The aim is to find, among 10 antimony-doped crystals that contain sulfur, a crystal whose change in volume per atom is -1.2 % within 0.2 %. We calculate one candidate after another, using CHGNet 0.3.0+D3(BJ) in the chgnet package.

From earlier calculations, the distance to the site's neighbours of each candidate is already known, and the table below lists these values.

| candidate | crystal structure | defect | mean distance to neighbours (Å) |
|---|---|---|---|
| Mo2Se3S | P3m1 | Sb-doped, cell of 24 atoms | 2.787 |
| Mo2TeSeS2 | P3m1 | Sb-doped, cell of 24 atoms | 2.792 |
| W3MoSeS7 | P3m1 | Sb-doped, cell of 48 atoms | 2.815 |
| Mo3TeSe4S | Cm | Sb-doped, cell of 27 atoms | 2.736 |
| Cd3HgSeS3 | P3m1 | Sb-doped, cell of 32 atoms | 2.661 |
| PtSn3S8 | C2/m | Sb-doped, cell of 24 atoms | 2.656 |
| ZrHfSe2S2 | P3m1 | Sb-doped, cell of 24 atoms | 2.903 |
| SiSeS | P3m1 | Sb-doped, cell of 27 atoms | 2.582 |
| WMoSe3S | P3m1 | Sb-doped, cell of 24 atoms | 2.704 |
| ZrSnSe2S2 | P3m1 | Sb-doped, cell of 24 atoms | 2.682 |

Within antimony-doped crystals that contain sulfur, earlier results show the distances to the site's neighbours and changes in volume per atom mostly moving in opposite directions, with a larger distance to the site's neighbours usually meaning a smaller change in volume per atom. This is what guides our choice.

The first candidate is Sb-doped ZrSnSe2S2, and its change in volume per atom comes out as 0.6 %. The result is above the target, so we pick a crystal with a larger distance to the site's neighbours. Sb-doped Mo2Se3S, at 2.787 Å, gives -1.1 %. Sb-doped Mo2Se3S meets the target with -1.1 %, after two runs.